**Search over the thickness of a film with (110) faces for a target band gap in CdS (zinc blende)**

At which thickness of a film with (110) faces does CdS (zinc blende) attain a band gap of 1.756 eV (tolerance 0.010 eV)? This is addressed with PBEsol calculations performed in VASP 6.6.1. Calculations are available only at the following settings: 6.2, 8.2, 10.3 and 12.4 Å.

An initial run at 8.2 Å gives 1.666 eV.

The result is below the target. A single run does not indicate the direction, so 12.4 Å is tested next, giving 1.473 eV.

The change was in the wrong direction. Reversing to 6.2 Å gives 1.754 eV.

The target of 1.756 eV is thus reached within tolerance after three runs.

The complete run sequence, in order of execution, is given below.

```
thickness (Å),band gap (eV)
8.2,1.666
12.4,1.473
6.2,1.754
```